At which strain along [001] under uniaxial stress does the volume per atom of TiVSi4 (Amm2) reach 13.91 Å³, within 0.02 Å³? We answer this with PBE calculations in GPAW 26.7.0. The calculations cover only the settings -3, -1.5, 0, +1.5 and +3 %.

A first calculation at 0 % returns 13.79 Å³. The value so far is too low. Since stretching a crystal usually gives it more volume, the next run moves to +1.5 %, which gives 13.92 Å³. This lies within the tolerance, and the search ends after two runs.